**Choosing biaxial strain in the (100) plane to set the band gap of As3N5 (Imm2)**

I search for the biaxial strain in the (100) plane that brings the band gap of As3N5 (Imm2) to 3.012 eV ± 0.010 eV, calculating with PBE0@PBE in GPAW. The crystal structures were relaxed beforehand with r2SCAN. The settings I can compute are limited to -2.4, -1.2, 0, +1.2 and +2.4 %.

Starting at 0 %, I get 3.155 eV. The value is above the target. To find the direction, I run a second point at -2.4 %, which gives 3.241 eV.

That moved away from the target. The next run is on the other side, at +1.2 %, and gives 3.090 eV. A straight line through the last two runs reaches the target at about +3.1 %. The nearest available setting is +2.4 %, which gives 3.015 eV. This result lies within the tolerance of the target, and I stop after four runs.